Exercise: which of 12 crystals of two elements has a volume per atom of 30.05 Å³, within 0.70 Å³? The volume per atom is calculated one candidate at a time with HSE06 in VASP.

For all candidates, the mean atomic mass is available beforehand:

| candidate | structure | mean atomic mass (u) |
|---|---|---|
| BaSe | CsCl type | 108 |
| CdO | wurtzite | 64 |
| Au2S | Pn-3m | 142 |
| ZrN | rock salt | 53 |
| GeC | P6_3mc | 42 |
| Be2Ge | antifluorite | 30 |
| ZnAg3 | Cu3Au type | 97 |
| In2S3 | Cc | 65 |
| BeO | wurtzite | 13 |
| AlO | I4/mmm | 21 |
| SnO2 | P1 | 50 |
| BP | wurtzite | 21 |

In earlier results for crystals of two elements, crystals with a higher mean atomic mass mostly have a larger volume per atom. This rule, which applies to crystals of two elements, directs the search.

1. Start with Be2Ge. The result is 12.80 Å³.
2. The result falls short of the target. We therefore choose BaSe, whose mean atomic mass is higher (108 u), and obtain 31.21 Å³.
3. A linear estimate based on the last two runs points to a mean atomic mass of about 103 u. ZnAg3, at 97 u, is the nearest remaining choice and gives 16.94 Å³.

Result: no crystal found. The target was 30.05 Å³, and by the guiding rule the mean atomic mass of a suitable crystal should lie between 97 u and 108 u. None of the candidates not yet tried has mean atomic mass in this interval. The nearest value obtained was 31.21 Å³, for BaSe.